**Selecting from films with (11-20) faces that contain germanium by ionisation energy**

Among 8 films with (11-20) faces that contain germanium, we seek one whose ionisation energy is 5.600 eV, to within 0.060 eV. Runs in GPAW with PBE0@PBE give the ionisation energy candidate by candidate. Structure relaxation precedes these calculations and uses PBE.

The table lists the band gap of every candidate, taken from earlier calculations.

```
candidate            crystal structure                     film  band gap (eV)
Ge2PbTe3(11-20)                      –  13 Å, Pb at the surface           1.47
CdGe2Te3(11-20)                      –  13 Å, Cd at the surface           1.49
Sr3Ge2PbCl12(11-20)                  –   8 Å, Ge at the surface           5.30
Si5Ge(11-20)                      P3m1          5.9 Å, H-capped           2.82
GeTe(11-20)                        R3m                   10.6 Å           1.63
Si3Ge(11-20)                      P3m1          7.8 Å, H-capped           2.97
CsGeBr3(11-20)                     R3m                    8.0 Å           4.12
SiGe(11-20)                   wurtzite          9.9 Å, H-capped           2.59
```

Earlier results for films with (11-20) faces that contain germanium show a trend: the band gaps and ionisation energies mostly rise together. This trend steers the choice of the next candidate.

For CdGe2Te3(11-20), the first candidate, the calculation gives 5.302 eV. Since the value is too low, we choose SiGe(11-20), whose band gap is larger at 2.59 eV. Its result is 5.293 eV. The result for SiGe(11-20) breaks the expected trend and moves away from the target, so more than the band gap counts. Since the value is too low, we choose Si3Ge(11-20), whose band gap is larger at 2.97 eV. Its result is 5.544 eV. The value falls within the tolerance, which makes this the crystal the search looks for.